# Matching a target mean nearest-neighbour distance within a set of crystals that contain gallium

Among 16 crystals that contain gallium, one with a mean nearest-neighbour distance of 2.126 Å, within 0.030 Å, is to be found. Candidates are calculated one at a time with SevenNet-0 in SevenNet.

The candidates, with their known mean atomic mass:

```
candidate    structure  mean atomic mass (u)
La2GaPt2As        Imm2                   135
AlGa3In2N6          P1                    46
GaBiO4          P3_121                    57
AlGaIn2Sb4          Cm                   102
LiGaSeS     I2_12_12_1                    47
TiGa3N4          Pm-3m                    39
AlGa3In4N8          Pm                    50
YGa7N8            Cmmm                    43
LaYGa2O6         P-3m1                    46
AlGa2InAs4          Cm                    73
GaCo3Cu4          P3m1                    63
GaBSb2            P3m1                    81
GaCuSe2         P4/mmm                    73
Hf2GaC        P6_3/mmc                   110
Ga4C3             R-3m                    45
Sr2GaAuO4       P4/mmm                    63
```

The choice was guided by earlier results for crystals that contain gallium: where the mean atomic mass is higher, the mean nearest-neighbour distance is mostly larger as well. For GaCuSe2, taken first, the mean nearest-neighbour distance is 2.625 Å. The result is too high, so a crystal with a lower mean atomic mass is taken next: TiGa3N4, with 39 u. It gives 2.140 Å. This crystal is the one sought, and the search ends.